# Matching a required ionisation energy within a set of films with (11-20) faces that contain antimony

Which of 16 films with (11-20) faces that contain antimony has an ionisation energy of 4.894 eV, within 0.030 eV? Candidates were calculated one at a time using LDA in VASP.

Earlier calculations had given the following values of band gap for the candidates.

| candidate | crystal structure | film | band gap (eV) |
|---|---|---|---|
| Al2Ga2In2SbAs5(11-20) | – | 8 Å, Sb at the surface | 0.9 |
| Ga2InSbAs2(11-20) | P3m1 | 8.4 Å | 0.8 |
| Al2InBSb4(11-20) | R3m | 8.4 Å | 0.5 |
| Ga2SbP(11-20) | R3m | 4.0 Å | 1.4 |
| AlIn2Sb3(11-20) | P3m1 | 9.0 Å | 0.7 |
| Al2InSb3(11-20) | P3m1 | 4.4 Å | 1.3 |
| In2SbP(11-20) | P3m1 | 6.5 Å | 0.6 |
| CaZn2Sb2(11-20) | P-3m1 | 8.7 Å | 0.6 |
| GaInSbAs(11-20) | P3m1 | 6.4 Å | 0.3 |
| AlInSbP(11-20) | R3m | 4.2 Å | 1.6 |
| Ga4SbAsP2(11-20) | – | 8 Å, As at the surface | 0.9 |
| B3SbAsP(11-20) | P3m1 | 3.4 Å | 1.2 |
| Ga2SbAs(11-20) | – | 8 Å, As at the surface | 1.1 |
| InSb(11-20) | wurtzite | 6.8 Å | 0.6 |
| AlGaSbAs(11-20) | P3m1 | 4.1 Å | 1.5 |
| AlGa2Sb3(11-20) | P3m1 | 4.3 Å | 1.1 |

For films with (11-20) faces that contain antimony, earlier results indicated that the ionisation energy was mostly higher where the band gap was larger. The search made use of this.

A first calculation for AlInSbP(11-20) returned 5.537 eV. With the result too high, the search moved to a smaller band gap: Al2Ga2In2SbAs5(11-20) (0.9 eV), which gave 5.144 eV. The last two results, joined by a straight line, indicated a band gap of roughly 0.5 eV. The next candidate was Al2InBSb4(11-20) (0.5 eV), giving 4.889 eV. The result met the target of 4.894 eV within the tolerance, so this was the crystal being sought.